# How the share of Cd replaced by Hg must be set to reach the wanted lattice parameter a in CdS (wurtzite)

Task: determine the share of Cd replaced by Hg for which the lattice parameter a of CdS (wurtzite) equals 4.1634 Å to within 0.0020 Å, using PET-OMat-S+D3(BJ) calculations in UPET 0.3.1. Calculations can only be run at the following settings: 0, 33.3, 66.7, 83.3 and 100 %.

A first calculation at 83.3 % yields 4.1813 Å. The value is above the target. With a single run the direction is unknown, so we try 33.3 %, which gives 4.1631 Å. The result agrees with the target of 4.1634 Å within the tolerance, so no further runs are needed. Exactly 4.1634 Å corresponds, by interpolation, to about 34.1 %.